Goal: among 10 single layers, find one whose electron affinity is 4.22 eV, allowing 0.10 eV either way. We run RPBE in VASP for one candidate at a time.

For each candidate, the band gap is already known from earlier calculations:

| candidate | band gap (eV) |
|---|---|
| BiSb3Te6 | 0.7 |
| WS2 | 1.7 |
| MgO | 2.9 |
| PbO | 2.4 |
| WTe2 | 1.0 |
| HfSnS4 | 0.4 |
| CaCdCl4 | 4.0 |
| CdBr2 | 3.2 |
| CaBr2 | 5.1 |
| WMo2S6 | 1.5 |

For single layers, earlier results suggest that the band gap and the electron affinity tend to move in opposite directions: a larger band gap mostly means a smaller electron affinity. That guides which candidate to try.

We start with HfSnS4, which gives 6.15 eV.

The result is above the target, so we move to a larger band gap and try MgO, at 2.9 eV. It gives 1.90 eV.

Drawing a straight line through the last two points, the target should be near a band gap of 1.5 eV. We take WMo2S6 (1.5 eV), the nearest one left, and get 4.22 eV.

This is close enough to the target of 4.22 eV, so the search ends with this crystal after three runs.